Goal: find among 12 crystals that contain niobium one with a maximum atomic spin moment of 1.44 μB within 0.06 μB. Candidates are calculated one after another using LDA in VASP. Relaxation of the structures preceded these runs and used PBE. Earlier calculations give the density of states near the Fermi level for every candidate. These values are listed here.

| candidate | structure | DOS within 0.2 eV of the Fermi level (states/eV per atom) |
|---|---|---|
| Nb4VN5 | I4/mmm | 0.59 |
| Ti2NbPbO6 | P4/mmm | 0.87 |
| NbRuO4 | Cmmm | 0.68 |
| Ba2NbRuO6 | Fm-3m | 0.39 |
| Nb2MnFe | P4/mmm | 0.85 |
| Sr2NbFeO6 | P4/mmm | 0.28 |
| Sr2NbRuO6 | I4/m | 0.38 |
| TiNbCo4 | F-43m | 1.60 |
| NbCrMo2N4 | P2/m | 0.55 |
| Ca2NbRuO6 | I4/m | 0.40 |
| TiNbAl4 | F222 | 1.13 |
| TiNbO4 | I-4m2 | 0.68 |

Guide for this search: among crystals that contain niobium, those with a higher density of states near the Fermi level mostly have a smaller maximum atomic spin moment. This comes from earlier results. First: Ba2NbRuO6. Result: 0.74 μB. That is too low. Next comes a crystal with a lower density of states near the Fermi level: Sr2NbFeO6, at 0.28 states/eV per atom. It gives 2.85 μB. Linear estimate: density of states near the Fermi level about 0.35 states/eV per atom. Closest left: Sr2NbRuO6, at 0.38 states/eV per atom. Value: 0.75 μB. End of search. The density of states near the Fermi level of the wanted crystal should be between 0.28 states/eV per atom and 0.38 states/eV per atom. That estimate rests on the results and on the search rule. No untried candidate falls in this range. The closest result came from Sr2NbRuO6: 0.75 μB. Total: three runs.